# Selecting from crystals of space group Pmn2_1 by estimated Vickers hardness

This entry identifies which of 8 crystals of space group Pmn2_1 has an estimated Vickers hardness of 7.00 GPa, within 0.20 GPa. It calculates the estimated Vickers hardness for one candidate at a time with r2SCAN in VASP. Earlier calculations give the volume per atom of each candidate, as the following table lists.

| candidate | volume per atom (Å³) |
|---|---|
| In2SbAs | 31.77 |
| In2AsP | 27.07 |
| Al2AsP | 21.64 |
| AlInAs2 | 25.46 |
| GaBPN | 11.71 |
| Ga2AsP | 21.43 |
| AlGaPN | 15.25 |
| GaAlAs2 | 22.83 |

The search relies on a trend from earlier results for crystals of space group Pmn2_1: where the volume per atom is larger, the estimated Vickers hardness is mostly lower. A calculation for Al2AsP, the first candidate, gives an estimated Vickers hardness of 7.35 GPa. Since the value lies above the target, the search picks GaAlAs2, whose volume per atom of 22.83 Å³ is larger. It gives 6.98 GPa. This crystal meets the target of 7.00 GPa, so no further candidate follows.